The density of 12 crystals of space group P-6m2 is calculated one by one with PBEsol (unnamed code) until one reaches 7.784 g/cm³ within 0.400 g/cm³.

Mean atomic mass of each candidate, already known:

```
candidate   mean atomic mass (u)
BaP                           84
Ti4InSnC2                     56
Gd2GaAu2Sb                   150
TiW2CN2                       76
Pt2SnBi                      179
Mo2SiC                        58
Al4SbPS3                      40
Ru2Mo3N5                      56
Ta2WCN2                       98
Zr2HfNbN4                     64
Co2Pd2SiGe                    72
InCuPd2                       98
```

Among crystals of space group P-6m2, those with a higher mean atomic mass have mostly had a higher density in earlier results, so the search uses mean atomic mass as a guide.

Ta2WCN2 first. Result 15.273 g/cm³. Above target, so lower mean atomic mass next: Al4SbPS3, mean atomic mass 40 u, gives 3.214 g/cm³. Linear estimate puts the mean atomic mass at about 62 u, so Zr2HfNbN4 (64 u) is next. It gives 9.347 g/cm³. Estimate by straight line: mean atomic mass ≈ 58 u. Next Mo2SiC (58 u): 7.843 g/cm³. This crystal fits. No further candidates checked.